### Finding a crystal with a chosen minimum direct gap among crystals of 5 elements

Among 13 crystals of 5 elements, a crystal is sought whose minimum direct gap is 2.521 eV, within 0.090 eV. Each candidate is calculated in turn with PBEsol, using GPAW 26.7.0. Earlier calculations give the volume per atom of each candidate, listed below.

\begin{tabular}{lr}
\hline
candidate & volume per atom (Å³) \\
\hline
HfTiSiSnO8 (Pmmm) & 10.9 \\
KLaHfSnO6 (F-43m) & 13.5 \\
ZnHgSiSe2S2 (P-4) & 22.8 \\
ZnHgSnSe2S2 (C2) & 25.2 \\
Zn2Pb2Te2SeS (P3m1) & 31.9 \\
Tl2SnPbIBr5 (Pmmm) & 39.4 \\
K4AgAuSbAs (Cm) & 30.8 \\
KCdCO3F (P-6m2) & 13.8 \\
ZnAlInTe2S2 (C2) & 26.7 \\
ZrTiSnPbO6 (Pmm2) & 13.5 \\
ScAlCdTe2S2 (C2) & 28.6 \\
BaCaZrHfO6 (I-4) & 13.7 \\
ZnCuAgSiS4 (I-4) & 18.9 \\
\hline
\end{tabular}

Previous calculations on crystals of 5 elements show a tendency for the minimum direct gap to be smaller when the volume per atom is larger, and this informs the selection.

1. First, BaCaZrHfO6 is calculated, giving 3.872 eV.
2. Since the result is too high, ZnAlInTe2S2 is chosen next for its larger volume per atom of 26.7 Å³. The result is 0.959 eV.
3. A linear estimate places the target at a volume per atom of about 19.7 Å³. Among the remaining candidates, ZnCuAgSiS4 is nearest with 18.9 Å³, and its result is 1.068 eV.
4. As the value is below the target, KCdCO3F is tried next, having a smaller volume per atom (13.8 Å³). It yields 1.958 eV.

Status: no match. Wanted volume per atom: between 13.7 Å³ and 13.8 Å³, as inferred from the results so far and the search rule. Untried candidates in that range: none. Closest result: KCdCO3F, 1.958 eV.